Which biaxial strain in the (001) plane brings the in-plane stress of CoPt7 (Fm-3m) to −8.114 GPa, give or take 0.700 GPa? The answer comes from PBEsol calculations in the unnamed plane-wave code. No values are stored for settings other than -2, -1, +1 and +2 %.

The search opens with a run at +1 %, which gives 3.018 GPa. The value so far is too high. Since more stretching needs more tensile stress, the next run uses −1 %, which gives −3.588 GPa. Following a straight line through the last two points, the target should be reached near −2.4 %. At −2 %, the closest available setting, the result is −7.735 GPa. With the target of −8.114 GPa met within the tolerance, the search ends.

Below is a record of each run described so far, listed in the order in which it was carried out.

```
strain (%)  in-plane stress (GPa)
1                           3.018
−1                         −3.588
−2                         −7.735
```